Task: tune the shear strain between [001] and [010] until Al2Ga3InAs6 (C2) has a band gap of 0.376 eV, within 0.009 eV. All runs are PBE in VASP. The available settings are limited to 0, +1.8, +3.6 and +5.4 %, and the answer must be sought among these.

Run 1 at 0 % gives 0.496 eV. Since the first run already used an extreme setting and its value was too high, the search can only move one way. +1.8 % is next and gives 0.445 eV. The linear estimate says about +4.2 %. We ran the nearest available setting, +3.6 %, and got 0.378 eV. Close enough to 0.376 eV, so we're done.